### GeSn (zinc blende): the biaxial strain in the (110) plane required for a given mean nearest-neighbour distance

It was to be found at which biaxial strain in the (110) plane the mean nearest-neighbour distance of GeSn (zinc blende) comes to 2.620 Å, within 0.002 Å. For this, calculations were run with LDA in GPAW 26.7.0. The answer has to be looked for among -2.25, -1.5, -0.75 and 0 %, since runs are possible at these settings only.

The first run, at -0.75 %, gave 2.607 Å. Because the result so far was too low and stretching a crystal usually moves its atoms apart, 0 % was chosen next. It gave 2.619 Å. This agrees with the target of 2.620 Å within the tolerance. In total, two runs were made.